**Which of the crystals of three elements has the wanted minimum optical phonon frequency?**

We looked for a crystal among 9 crystals of three elements whose minimum optical phonon frequency is 114.91 cm⁻¹, with a tolerance of 5.00 cm⁻¹. Each candidate was calculated in turn with PET-OMat-S in UPET.

For each candidate, the bulk modulus is known from previous calculations:

| candidate | structure | bulk modulus (GPa) |
|---|---|---|
| B4PN3 | Amm2 | 265.5 |
| In2CS | P3m1 | 62.3 |
| MgCuSb | half-Heusler | 66.7 |
| In4C3N | Pm-3m | 136.4 |
| In5Sb3As2 | R3m | 39.8 |
| NbFeBi | half-Heusler | 163.6 |
| MgHgS2 | P3m1 | 52.9 |
| WMoO6 | P2_1 | 63.3 |
| GaIn5P6 | P31m | 60.0 |

Our choice was guided by earlier results for crystals of three elements, where those with a higher bulk modulus mostly also have a higher minimum optical phonon frequency. For GaIn5P6, our first candidate, we get a minimum optical phonon frequency of 55.26 cm⁻¹. That falls short of the target. Moving to a higher bulk modulus, we tried In4C3N at 136.4 GPa, which gives 118.00 cm⁻¹. Since this is within the tolerance of the target, we can stop here.